## Step by step: reaching a chosen effective hole mass in Sr4P2O (I4/mmm) by changing the biaxial strain in the (001) plane

Our question is simple to state: what biaxial strain in the (001) plane brings the effective hole mass of Sr4P2O (I4/mmm) to 0.513 mₑ, to within 0.007 mₑ? Calculations with revPBE+D3(BJ) in VASP 6.6.1 will tell us. Before these calculations, the crystal structures had been relaxed with a different method, PBE. Runs are available at 0, +1.5, +3 and +4.5 % and at no other settings.

A first calculation at +1.5 % yields 0.600 mₑ.

That is too high. With one run we cannot yet tell which way to go, so we try 0 % next and get 0.653 mₑ.

A linear estimate from the last two runs points to about +4.0 %. The nearest setting available is +4.5 %, and there the result is 0.514 mₑ.

This is within the tolerance of the target, so the search ends here after three runs.